At which pressure does the minimum direct gap of BaClF (half-Heusler) come to 6.4 eV, to within 0.1 eV? This question is addressed through LDA calculations carried out in GPAW. Calculations can be carried out only at the following settings: 0, 2, 4 and 8 GPa.

The initial run was made at 0 GPa and produced 5.9 eV. The starting setting was the most extreme one available. Its value fell short of the target. Settings on the far side do not exist, so the search moved the other way. With 2 GPa, the value is 6.0 eV. On a straight-line estimate through the last two results, the target lies at about 10.0 GPa. The next run was therefore made at 8 GPa, the nearest possible setting, and gave 6.4 eV. This value agrees with the target of 6.4 eV within the tolerance, and the search ends here.